I looked for the strain along [1-100] under uniaxial stress at which the volume per atom of SrGa2 (P6/mmm) reaches 25.1 Å³, within 0.1 Å³, by calculating it with PBEsol in SIESTA. Only 0, +1.5, +3 and +4.5 % can be used as settings.

Starting at +1.5 %, I obtain 25.4 Å³. I found the value to be too high. As stretching a crystal usually gives it more volume, the next setting to try was 0 %, and it gave 25.1 Å³. This falls within the tolerance, which ends the search after two runs.